For 11 crystals that contain tin, the question is which one has an effective hole mass of 1.32 mₑ, give or take 0.05 mₑ. The effective hole mass of each candidate is calculated in turn with AM05 in SIESTA. Before these calculations, the crystal structures had been relaxed with PBEsol. Earlier calculations give the minimum direct gap for every candidate, as listed here.

```
candidate   structure  minimum direct gap (eV)
Sr3Zr2SnO9     P4/mmm                      3.1
SiSn              R3m                      0.4
SrSn2PbO6       I-42m                      1.8
TiSn2Pb3O9         Pm                      1.8
HfSi2SnO8          Pm                      2.1
TiSnPb2O6      P4/mmm                      1.8
SnS2            I-42d                      1.9
Si2GeSnO8        Imm2                      2.3
SiGe3Sn2N8       C2/m                      0.9
Zn3CdSn2O8         Pm                      0.7
Si2SnO6            C2                      3.5
```

Earlier results for crystals that contain tin show that those with a larger minimum direct gap mostly have a larger effective hole mass. This guides the choice of candidates.

1. A first calculation for TiSn2Pb3O9 yields an effective hole mass of 0.84 mₑ.
2. With the result too low, Si2GeSnO8 follows, having a larger minimum direct gap of 2.3 eV. It gives 1.32 mₑ.

That makes it the crystal sought, and the search stops after two runs.